### Finding the strain along [1-100] under uniaxial stress that gives Ru (hcp) a chosen density

My aim was to find the strain along [1-100] under uniaxial stress for which the density of Ru (hcp) comes to 12.52 g/cm³ with an accuracy of 0.01 g/cm³. I did this with PBEsol in the unnamed plane-wave code. Only 0, +1.2, +2.4 and +3.6 % could be used as settings in my runs.

My first run, at 0 %, gave 12.60 g/cm³.

The value so far was too high. Since stretching a crystal usually lowers its density, I moved to +1.2 %, which gave 12.52 g/cm³.

That is close enough to the target of 12.52 g/cm³, and the search ended after two runs.